## Finding the biaxial strain in the (001) plane at which Ti3VSi8 (C222) reaches a target strain normal to the plane

The strain normal to the plane of Ti3VSi8 (C222) depends on the biaxial strain in the (001) plane. Using CHGNet 0.3.0 in the chgnet package, we search for the setting that brings it to -1.125 %, within 0.200 %. Only the settings -2, -1, +1 and +2 % can be used in the calculations.

We begin at +2 % and obtain -2.207 %.
Because the current value is too low and a crystal that is stretched in a plane usually gets thinner across it, the setting is moved accordingly. The run at +1 % gives -1.027 %.
The result falls within the tolerance, and the search stops after two runs.
Exactly -1.125 % would be expected at about +1.08 %, by interpolation between the runs.